We look for the strain along [0001] under uniaxial stress that gives ScAl2InN4 (P3m1) a minimum direct gap of 1.86 eV, within 0.01 eV. Each run is an LDA calculation in FLEUR. The structures used here come from an earlier relaxation with PBEsol, which is another method. You can run the calculation at -3, -2, -1 and 0 %, but at no other setting.

The first run is at 0 %. It gives 1.74 eV. The first setting was at the edge of the range. Its result is too low. The remaining settings all lie on one side of it. Next comes −1 %, which gives 1.80 eV.

From the last two runs, a straight line points to about −2.0 %. We use −2 %, the nearest available setting. The result is 1.86 eV. We are close enough to 1.86 eV now, so we stop. In total we made three runs.